## Picking one of the crystals that contain titanium by its formation energy

Which of 9 crystals that contain titanium has a formation energy of -2.520 eV/atom, within 0.090 eV/atom? To find out, I calculated the formation energy for one candidate at a time. I used SevenNet-0 in SevenNet 0.13.0. Earlier calculations provide the mean nearest-neighbour distance of all candidates. These values are listed below.

```
candidate   structure  mean nearest-neighbour distance (Å)
ZrHf2TiSi4         Pm                                2.566
Ti3VSi8          Amm2                                2.497
TiNbFe4         F-43m                                2.524
NaGdTi2O6       I-42m                                2.058
Hf2TiPb3O9         Cm                                2.087
TiN         rock salt                                2.127
Ti2N           rutile                                2.077
ZrTi3N4          Cmmm                                2.150
TiCrCo2Sb2        R3m                                2.526
```

We use a trend to guide the search. For crystals that contain titanium, earlier results link a larger mean nearest-neighbour distance to a higher formation energy in most cases.

The search begins with TiNbFe4. Its formation energy is -0.279 eV/atom. This result is too high. So the next candidate should have a smaller mean nearest-neighbour distance. I chose NaGdTi2O6, with a mean nearest-neighbour distance of 2.058 Å. It gives -3.028 eV/atom. A straight line through the last two results puts the target at a mean nearest-neighbour distance of about 2.144 Å. Of the remaining candidates, ZrTi3N4 comes nearest, with 2.150 Å. It gives -1.737 eV/atom. From the last two results, a straight line points to a mean nearest-neighbour distance near 2.094 Å. Among those left, Hf2TiPb3O9 has the closest value, 2.087 Å. The calculation gives -2.515 eV/atom. The target of -2.520 eV/atom is met within the tolerance. The search over crystals took four runs.